The task is to find, among 11 crystals of space group P3m1, a crystal whose mean nearest-neighbour distance is 2.923 Å within 0.030 Å. Each candidate is computed in turn with r2SCAN+rVV10 in VASP.

We start from the mean atomic mass, which is known for all candidates:

```
candidate    mean atomic mass (u)
HfSnSe2S2                      87
PbIBr                         138
AlB5Sb2N4                      32
Ga2GeBi2Te7                   127
ReMoTe2S2                     100
AlIn2As3                       80
ZrSi3Ge2C2                     43
SiPb3C2                       112
HfMo5CN5                       62
AlBSb2                         70
CaAlSiH                        24
```

Earlier results for crystals of space group P3m1 show that those with a higher mean atomic mass mostly have a larger mean nearest-neighbour distance. This guides the choice of the next candidate.

For HfMo5CN5, the first candidate, the result is 2.183 Å. Too low, then. Next is PbIBr, whose mean atomic mass of 138 u is higher, and it yields 3.105 Å. From a linear estimate, the target corresponds to a mean atomic mass near 123 u. The closest remaining crystal is Ga2GeBi2Te7, at 127 u, and its result is 2.918 Å. Here we have found the crystal in question, and no further run is needed.